For Ba2TaBiO6 (C2/m), we want the biaxial strain in the (010) plane that gives a strain normal to the plane of 2.694 % within 0.300 %. Calculations with r2SCAN in VASP settle this. The set of possible settings is limited to -3, -1.5, +1.5 and +3 %.

We start at +3 % and obtain -2.395 %. So far the result is too low, and a crystal that is stretched in a plane usually gets thinner across it. That points to -1.5 % as the next setting. It gives 1.298 %.

A linear estimate from the last two runs puts the target near -3.2 %. We run at -3 %, the closest setting available, and get 2.629 %. This meets the target of 2.694 % within the tolerance, so no further runs are needed. In total the search took three runs.

The runs described above are listed here in the sequence in which they were done.

```
strain (%)  normal strain (%)
3                      -2.395
-1.5                    1.298
-3                      2.629
```